## Finding the biaxial strain in the (001) plane that gives Ba2CuHgO4 (P4/mmm) a target mean nearest-neighbour distance

This section determines the biaxial strain in the (001) plane for which Ba2CuHgO4 (P4/mmm) attains a mean nearest-neighbour distance of 2.128 Å, to within 0.003 Å, using PBEsol calculations in VASP. Only the settings -3, -1.5, 0, +1.5 and +3 % are available for the runs.

The initial run is made at +3 % and gives 2.168 Å.

So far the value is too high. Since stretching a crystal usually moves its atoms apart, the next setting should lie on the side that corrects this, and 0 % was chosen. It gave 2.143 Å.

Drawing a straight line through the last two runs places the target near -1.8 %. The closest setting that can be used is -1.5 %, and there the result is 2.130 Å.

This is within the tolerance, and the search ends here after three runs.

The following table gathers the runs described above and gives them in the order in which they were done.

| strain (%) | mean nearest-neighbour distance (Å) |
|---|---|
| 3 | 2.168 |
| 0 | 2.143 |
| -1.5 | 2.130 |